### Finding the share of K replaced by Cs that gives KCl (rock salt) a chosen volume per atom

The question was at which share of K replaced by Cs the volume per atom of KCl (rock salt) reached 33.8 Å³, within 0.5 Å³. We answered it with PBEsol calculations in Quantum ESPRESSO 7.5. We could run the calculations at 0, 25, 50, 75 and 100 % and at no other settings.

At 50 %, the first run gave 36.4 Å³. The value lay above the target. One run could not tell us which way to move. At 100 %, we got 40.9 Å³.

A linear estimate put the target at about 21 %. The next run used 25 %, the nearest setting. Result: 33.6 Å³. The result was close enough to the target of 33.8 Å³. The search ended after three runs.